# Finding the biaxial strain in the (0001) plane that gives Sc2Ge2Se2S3 (P3m1) the wanted band gap

Calculations with Quantum ESPRESSO at the rVV10 level are employed to determine the biaxial strain in the (0001) plane at which the band gap of Sc2Ge2Se2S3 (P3m1) equals 1.05 eV within 0.01 eV. It should be kept in mind that the available settings are limited to -1, -0.5, 0, +0.5 and +1 %.

The first run, at +0.5 %, gives 0.96 eV. Being too low, the value calls for a second run to find the direction, and at +1 % this yields 0.93 eV.

Drawing a straight line through the last two points suggests roughly -1.00 %, so the run is made at the nearest setting, -1 %, which yields 1.04 eV. This value is within the tolerance of the target, so no further runs were needed, and the search was complete after three runs.

For reference, the table below lists every run discussed so far, arranged in the sequence in which it was performed.

```
strain (%)  band gap (eV)
0.5                  0.96
1                    0.93
-1                   1.04
```